**Finding a target effective electron mass among crystals of space group P-3m1**

The question here was which of the 8 crystals of space group P-3m1 reaches an effective electron mass of 0.8 mₑ to within 0.1 mₑ. I used HLE17 in VASP and calculated the candidates one after the other. For the geometry of each crystal I used structures relaxed earlier with r2SCAN.

Earlier calculations give the minimum direct gap for every candidate. I list them below.

\begin{tabular}{lr}
\hline
candidate & minimum direct gap (eV) \\
\hline
Sr2CaTe3 & 3.21 \\
Ti2CN4 & 1.49 \\
Ca2MgTe3 & 3.02 \\
Ca2MgSe3 & 3.56 \\
Hf2CN4 & 3.06 \\
Ca2MgS3 & 4.06 \\
Sr2CaSe3 & 3.65 \\
Zr2CN4 & 2.65 \\
\hline
\end{tabular}

I chose the next candidate based on earlier results for crystals of space group P-3m1, where a larger minimum direct gap usually comes with a smaller effective electron mass.

I began the search with Ca2MgS3 and obtained 0.6 mₑ. To bring the result up, I went to Ca2MgSe3, which has a smaller minimum direct gap (3.56 eV). Its result was 0.6 mₑ. The value was too low. I therefore picked Ca2MgTe3, with a smaller minimum direct gap of 3.02 eV, and got 0.5 mₑ. The result for Ca2MgTe3 moved away from the target, against the rule of thumb, so the minimum direct gap is clearly not all that matters. I continued the search anyway. Because the result was too low, I looked for a smaller minimum direct gap and chose Zr2CN4 at 2.65 eV. I got 0.8 mₑ. So this is the crystal I was searching for, and I stopped at this point.